Calculations with PET-MAD-S 1.6 in UPET 0.3.1 are carried out at several settings of biaxial strain in the (001) plane in order to determine where the volume per atom of CdF2 (rutile) reaches 15.031 Å³, within 0.040 Å³. The set of admissible settings is restricted to -2.4, -1.2, 0, +1.2 and +2.4 %.

An initial calculation at 0 % yields 15.228 Å³. At this stage the result is too high. It is known that stretching a crystal usually gives it more volume. The search therefore moves to -2.4 %, where the calculated value is 14.864 Å³.

Fitting a straight line to the two most recent runs gives an estimate of about -1.3 %. The nearest setting that can be used is -1.2 %, where the result is 15.048 Å³. The result matches the target within the tolerance, and the workflow stops after three runs.